We search among 8 crystals of four elements for a crystal with a transverse speed of sound of 1.7 km/s, within 0.1 km/s. We calculate the transverse speed of sound for one candidate at a time with LDA in SIESTA 5.4.2. Earlier calculations give the following values of volume per atom for the candidates.

| candidate | structure | volume per atom (Å³) |
|---|---|---|
| Sr2SiGeO6 | Fm-3m | 10.2 |
| MgGa4CdO8 | F-43m | 10.8 |
| NaGa2AgSe4 | I-4 | 24.7 |
| LiCuBrCl | Pm | 20.3 |
| YSc2InN4 | I-4m2 | 12.1 |
| InSb2BrO4 | P4/mmm | 15.3 |
| AlB2PN2 | Cm | 12.0 |
| SrNb2PbO6 | Fm-3m | 12.8 |

The choice of candidates follows a trend seen in earlier results for crystals of four elements. In these, a larger volume per atom usually comes with a lower transverse speed of sound.

Our first calculation, for SrNb2PbO6, gives 3.0 km/s. The result lies above the target, which points to LiCuBrCl with its larger volume per atom of 20.3 Å³. It yields 1.3 km/s. Since the result is too low, the next candidate has a smaller volume per atom. InSb2BrO4 (15.3 Å³) gives 2.6 km/s. The results to date and the search rule narrow the volume per atom of the wanted crystal to the range from 15.3 Å³ to 20.3 Å³. No candidate that we have not yet tried falls within it, so the search stops after three runs. The closest value comes from LiCuBrCl, at 1.3 km/s.